### AlAs (zinc blende): finding the biaxial strain in the (001) plane that gives a target band gap

The question addressed by these PBE calculations in Elk 10.4.9 is at which biaxial strain in the (001) plane the band gap of AlAs (zinc blende) equals 1.258 eV, within a tolerance of 0.010 eV. Only the settings -3, -2, -1 and 0 % were available for the runs.

At 0 %, the first calculation gives a value of 1.507 eV. The opening run sat at one end of the available settings, and the value it produced was too high. The remaining candidates all lie on one side, so -1 % comes next. Its result is 1.427 eV. According to a straight line through the previous two runs, the target lies at about -3.1 %. At -3 %, the setting closest to this, the calculation gives 1.258 eV. The value is close enough to the target, and the search ends after three runs.